We want the pressure that brings the Fermi velocity of Pd (fcc) to 3.08 ×10⁵ m/s, to within 0.01 ×10⁵ m/s. Calculations with PBEsol in Quantum ESPRESSO are used to find it. Calculations are available only at the following settings: 0, 1.5, 3 and 6 GPa.

Our first setting is 0 GPa. The result is 2.98 ×10⁵ m/s.

The first run used the setting at one end of the available range, and its result was too low. That leaves only the settings on one side, so the workflow moves on to 1.5 GPa, which gives 3.00 ×10⁵ m/s.

A linear estimate based on the last two runs points to about 7.5 GPa. At 6 GPa, the closest setting available, we obtain 3.08 ×10⁵ m/s.

With that, the target is reached within the tolerance and the workflow stops.